The lattice parameter a of Al2GaSbAs2 (I-4m2) as a function of pressure

We searched for the pressure that brought the lattice parameter a of Al2GaSbAs2 (I-4m2) to 4.0945 Å, to within 0.0060 Å, using PBE calculations in Quantum ESPRESSO. Only a fixed set of settings was available for the simulations: 0, 2, 4 and 6 GPa.

The first run, at 0 GPa, gave 4.1764 Å.

With the current value too high, the search drew on a basic fact: pressure usually shortens the lattice parameters. Following it, the next run was made at 4 GPa and gave 4.0926 Å.

This matched 4.0945 Å closely enough, and the search was complete.